Tuning the minimum direct gap of WS2 (R3m) by strain along [1-100] under uniaxial stress

I ask at which strain along [1-100] under uniaxial stress the minimum direct gap of WS2 (R3m) reaches 2.11 eV, within 0.01 eV, and answer it with r2SCAN+D3(BJ) calculations in the unnamed code. Only the settings -2.4, -1.6, -0.8 and 0 % are open to calculation.

The first run, at 0 %, gives 1.97 eV.

I began at an extreme setting, and the value came out too low. That leaves the settings on a single side, and of these I take −0.8 % next. The result is 2.02 eV.

The linear estimate through the last two points is −2.24 %. Taking the nearest available setting, −2.4 %, I obtain 2.11 eV.

This result lies close enough to 2.11 eV, and the search ends after three runs.

All runs mentioned above appear in the following table in the order of their making.

```json
[
  {"strain (%)": 0, "minimum direct gap (eV)": 1.97},
  {"strain (%)": -0.8, "minimum direct gap (eV)": 2.02},
  {"strain (%)": -2.4, "minimum direct gap (eV)": 2.11}
]
```